### Finding the biaxial strain in the (001) plane that gives Ba3ZrTi2O9 (P4mm) a target minimum direct gap

Calculations with PBEsol in VASP are used to find out at which biaxial strain in the (001) plane the minimum direct gap of Ba3ZrTi2O9 (P4mm) equals 2.327 eV, to within 0.020 eV. The set of settings for which runs can be carried out is fixed to -3.6, -2.4, -1.2 and 0 %.

The search starts at 0 %, where the result is 2.012 eV.

The first run used the setting at one end of the available range, and its result was too low. Only settings on one side of it remain, so the next run uses -2.4 %, which gives 2.248 eV.

A linear estimate from the last two results places the target near -3.2 %. The next run is therefore at -3.6 %, the closest setting available, and it gives 2.333 eV.

The target of 2.327 eV is reached at -3.6 %, where the result is 2.333 eV.